Target: density of In6As5P (P3m1) equal to 5.378 g/cm³ within 0.010 g/cm³, varying biaxial strain in the (0001) plane. Method GFN1-xTB, code tblite. There are no runs outside -2.4, -1.2, 0, +1.2 and +2.4 %, so intermediate settings cannot be checked.

I began at 0 % and got 5.440 g/cm³. The value so far is too high. Since stretching a crystal usually lowers its density, the next setting to try is +2.4 %, which gives 5.314 g/cm³. Fitting a line through the last two results puts the target near +1.2 %. I ran the nearest setting, +1.2 %: 5.377 g/cm³. The target was 5.378 g/cm³, and this result is within the tolerance, which ends the search.